At which share of Li replaced by Na does the mean nearest-neighbour distance of Li2O (antifluorite) reach 2.199 Å, within 0.020 Å? We answer this with PET-OMAD-S calculations in UPET. In this exercise, calculations are limited to 0, 37.5, 50, 75 and 100 %.

Our first run is at 37.5 %. The result is 2.135 Å. The value lies below the target, and one run alone does not show the direction. So we also calculate at 75 % and get 2.326 Å. Fitting a straight line through the last two runs gives about 50 % for the target. The next run is therefore at 50 %, the nearest available setting, and gives 2.235 Å. Between 37.5 % and 50 % there is no other setting to try, and the target of 2.199 Å falls between their results. Neither result is within the tolerance. We report 50 % as the closest, with 2.235 Å, and note that a straight line between the two results crosses 2.199 Å at about 46 %.